The goal is a volume per atom of 16.9 Å³, within 0.2 Å³. The candidates are 11 crystals of space group P-31c. We compute them one by one using PBE in VASP 6.6.1. The mean atomic mass is available for all candidates. Here are the values:

| candidate | mean atomic mass (u) |
|---|---|
| CrNiP8 | 35.8 |
| LiMgAlF6 | 19.1 |
| CoWAs8 | 84.2 |
| CaLiAlF6 | 20.9 |
| SrLiAlF6 | 26.2 |
| BaLiGaF6 | 36.4 |
| K2TaNbO6 | 44.8 |
| CaLiGaF6 | 25.6 |
| CaLiInF6 | 30.6 |
| CrNiAs6P2 | 62.2 |
| FeWP8 | 48.7 |

Earlier results give us a hint for crystals of space group P-31c. Those with a higher mean atomic mass mostly have a larger volume per atom as well. We let this guide the choice.

We calculate FeWP8 first and get 14.5 Å³.

Below target. We go to CrNiAs6P2, with its higher mean atomic mass of 62.2 u, and get 16.8 Å³.

This is close enough to 16.9 Å³. So this crystal is the one we wanted.